Screening crystals of space group Fm-3m that contain chlorine for band gap

Calculations with RPBE in SIESTA determine the band gap of 10 crystals of space group Fm-3m that contain chlorine, one at a time, until one comes to 3.934 eV, within 0.200 eV.

For each candidate, the volume per atom is known from earlier calculations:

| candidate | volume per atom (Å³) |
|---|---|
| HfNbCl6 | 30.255 |
| TiNbCl6 | 28.715 |
| Cs2LaTlCl6 | 41.611 |
| Cs2LaAgCl6 | 35.673 |
| Cs2LiLaCl6 | 33.526 |
| Cs2PbCl6 | 36.380 |
| Cs2NaLaCl6 | 36.256 |
| Cs2CdHgCl6 | 31.651 |
| Rb2PtCl6 | 30.727 |
| ZrNbCl6 | 30.595 |

Among crystals of space group Fm-3m that contain chlorine, a larger volume per atom has mostly gone with a larger band gap in earlier results. The search uses this to pick the next candidate. First, Cs2CdHgCl6 is calculated: 0.854 eV. Too low, so the search moves to a larger volume per atom. Cs2PbCl6, with 36.380 Å³, gives 1.084 eV. Since the value is below the target, Cs2LaTlCl6 is chosen for its larger volume per atom of 41.611 Å³. Its result is 3.914 eV. Cs2LaTlCl6 meets the target with 3.914 eV, after three runs.